Which strain along [010] under uniaxial stress sets the volume per atom of Al4GaSb5 (Imm2) to a given value

Calculations with PET-MAD-S 1.6 in UPET were used to find the strain along [010] under uniaxial stress at which the volume per atom of Al4GaSb5 (Imm2) is 29.43 Å³, within 0.02 Å³. The setting can only take the values -1, 0, +1 and +2 %.

At +2 % the result is 29.73 Å³. The value so far is too high. Since stretching a crystal usually gives it more volume, the next setting to try is +1 %, which gives 29.58 Å³. The last two runs, joined by a straight line, reach the target at roughly 0.0 %. At 0 %, the nearest possible setting, the result is 29.43 Å³. The target was 29.43 Å³, and this result is within the tolerance, which ends the search.